For SrF2 (fluorite), which pressure gives an isotopically pure lattice thermal conductivity at 300 K of 23.0 W/(m K), within 1.0 W/(m K)? Each run is a PBEsol calculation in Quantum ESPRESSO 7.5. The set of possible settings is fixed. It consists of 0, 5, 10, 15 and 20 GPa.

The first run is at 0 GPa. It gives 8.2 W/(m K). The first run used a setting at one end of the range. Its result was too low. Only settings on one side remain. The next run uses 10 GPa and gives 23.1 W/(m K).

That meets the tolerance, and the search stops after two runs. By interpolation, the value would be exactly 23.0 W/(m K) at about 9.93 GPa.